Calculations with PBEsol in VASP are used to find the strain along [001] under uniaxial stress at which the volume per atom of SiO2 (rutile) equals 7.803 Å³ within 0.005 Å³. Runs are restricted to -3, -2, -1 and 0 %, and the search is confined to these settings.

The first run, at 0 %, gives 7.867 Å³. It is known that stretching a crystal usually gives it more volume. Because the current value is too high, the next run used −1 % and obtained 7.835 Å³. By a straight line through the last two runs, the target lies at about −2.0 %. Taking the nearest setting, −2 %, the result is 7.803 Å³. Since the result is within the tolerance, the search ends.